### Search among crystals of space group Pmn2_1 for a wanted quasiparticle mass enhancement

One candidate at a time, the quasiparticle mass enhancement is calculated with PBEsol+DMFT in w2dynamics until one of 8 crystals of space group Pmn2_1 gives 1.119 within 0.006. The crystal structures were relaxed beforehand with r2SCAN. The DMFT results are for the paramagnetic state at 600 K.

Earlier calculations give the following maximum instantaneous d-shell moment for the candidates.

```
candidate  max. instantaneous moment of a d shell (μB)
NiPtSi2                                           0.98
HfNiSi2                                           0.97
NiPtSiGe                                          0.99
TiCoSiGe                                          1.64
NbRuO4                                            1.38
CoPtSiGe                                          1.36
TiPtSiGe                                          1.63
TiNiSiGe                                          1.64
```

For crystals of space group Pmn2_1, maximum instantaneous d-shell moment and quasiparticle mass enhancement have mostly risen together in earlier results: a larger maximum instantaneous d-shell moment, a larger quasiparticle mass enhancement. Candidates are picked accordingly. The first candidate, HfNiSi2, gives 1.042. Being below the target, this result points to a crystal with a larger maximum instantaneous d-shell moment. NiPtSiGe, whose maximum instantaneous d-shell moment is 0.99 μB, gives 1.114. The target was 1.119, and this crystal meets it. Search stopped after two runs.